The target is a density of 13.0 g/cm³, within 0.3 g/cm³. The candidates are 10 crystals that contain carbon. Each is calculated in turn with PBEsol in the unnamed plane-wave code.

Below, each candidate appears with its known mean atomic mass.

\begin{tabular}{lr}
\hline
candidate & mean atomic mass (u) \\
\hline
TiSi5C6 (P3m1) & 22 \\
Hf2Ta3NbC6 (Pm) & 89 \\
Ta3MoC4 (Pmmm) & 86 \\
GeSn2C (P3m1) & 81 \\
TiNbC (P3m1) & 51 \\
WC (rock salt) & 98 \\
Fe3C (R-3c) & 45 \\
ZrNbCN (I4\_1md) & 53 \\
Hf2Ta3C5 (R-3m) & 96 \\
Ta6VC7 (Immm) & 87 \\
\hline
\end{tabular}

The choice rests on earlier results for crystals that contain carbon. There, a higher mean atomic mass mostly comes with a higher density.

1. TiSi5C6 is calculated first. Its density is 3.4 g/cm³.
2. The value falls short of the target. We pick a higher mean atomic mass. GeSn2C has 81 u and yields 6.2 g/cm³.
3. The result lies below the target. So we move to a higher mean atomic mass. Hf2Ta3C5, with 96 u, gives 14.0 g/cm³.
4. Too high. The next candidate needs a lower mean atomic mass. We take Hf2Ta3NbC6, at 89 u. The result is 13.0 g/cm³.

That is the crystal we wanted. The search took four runs.